# Target maximum zone-centre phonon frequency without LO shift: a search among crystals that contain indium

Which of the 11 crystals that contain indium has a maximum zone-centre phonon frequency without LO shift of 872 cm⁻¹, to within 20 cm⁻¹? The maximum zone-centre phonon frequency without LO shift is calculated for one candidate at a time with PET-OMat-S in UPET.

Earlier calculations give the following values of bulk modulus for the candidates.

| candidate | bulk modulus (GPa) |
|---|---|
| CuInS2 (P-4m2) | 65 |
| GaInAsN (Pmm2) | 79 |
| InN (zinc blende) | 120 |
| Al3In2As5 (R3m) | 58 |
| InBN2 (P-4m2) | 199 |
| AlGa2InSb4 (Amm2) | 43 |
| AlGa2In2N5 (R3m) | 145 |
| AlIn6As3P4 (R3m) | 56 |
| Al4GaInN6 (P3m1) | 171 |
| Ga2In3N5 (Cm) | 134 |
| InCuAuSb (P3m1) | 79 |

The choice of candidate is guided by earlier results for crystals that contain indium: in these, the bulk modulus and maximum zone-centre phonon frequency without LO shift mostly rise together, so a higher bulk modulus points to a higher maximum zone-centre phonon frequency without LO shift.

1. The search starts with InN. Its maximum zone-centre phonon frequency without LO shift comes out at 434 cm⁻¹.
2. As the value falls short of the target, a crystal with a higher bulk modulus is chosen next. This is InBN2, at 199 GPa, and the result is 869 cm⁻¹.

With this result inside the tolerance, the crystal sought has been found.